**Searching crystals that contain nickel for a wanted net spin moment per atom**

Using PySCF with PBE, I went through 8 crystals that contain nickel one at a time to find one with a net spin moment per atom of 1.83 μB, within 0.05 μB. All structures come from an earlier relaxation with PBEsol.

The table lists the density of states near the Fermi level of each candidate, known from previous calculations.

| candidate | structure | DOS within 0.2 eV of the Fermi level (states/eV per atom) |
|---|---|---|
| ErNi4Au | F-43m | 2.5 |
| CoNiSi | half-Heusler | 1.5 |
| FeNi | P4/mmm | 0.6 |
| MnFeNiPd | P4mm | 0.6 |
| MnFeNiPt | P4mm | 0.7 |
| Ni2Pd | P-6m2 | 1.9 |
| MnNi3 | Cu3Au type | 0.9 |
| Fe2Ni3Pt3 | P4mm | 0.8 |

Among crystals that contain nickel, a higher density of states near the Fermi level has mostly gone with a smaller net spin moment per atom in earlier results, so the search uses that as a guide.

I started with MnFeNiPd, which gives a net spin moment per atom of 1.90 μB.

Too high. Going to a higher density of states near the Fermi level, I picked MnFeNiPt (0.7 states/eV per atom), which gives 1.86 μB.

This result fits, so this crystal is the answer and the search ends.